# Target minimum optical phonon frequency for SnO2 (rutile): search over biaxial strain in the (110) plane

At which biaxial strain in the (110) plane does the minimum optical phonon frequency of SnO2 (rutile) come to 86 cm⁻¹, within 3 cm⁻¹? Calculations with r2SCAN in the unnamed code are used to answer this. Calculations are available only at the following settings: -2, -1, 0, +1 and +2 %.

The first run, at 0 %, gives 119 cm⁻¹.

The result exceeds the target. To establish the direction, a second run is made at −1 %. It gives 105 cm⁻¹.

The linear estimate from the last two runs is about −2.4 %. The run is made at −2 %, the nearest available setting, and gives 85 cm⁻¹.

With 85 cm⁻¹ at −2 %, the target of 86 cm⁻¹ is met. In total, three runs were made.